The exercise asked at which pressure the lattice parameter a of Sr2VInS6 (Pmm2) reached 4.3720 Å, within 0.0008 Å. Calculations with PBEsol in the unnamed plane-wave code were used to answer it. The available settings were 0, 2, 4 and 8 GPa, and no calculations were made between or beyond them.

At 0 GPa, the first calculation gave 4.3846 Å. The result so far was too high. Since pressure usually shortens the lattice parameters, the next run used 4 GPa, which gave 4.3716 Å. With the result inside the tolerance around the target of 4.3720 Å, the search finished after two runs. By interpolation, the setting for exactly 4.3720 Å was about 3.88 GPa.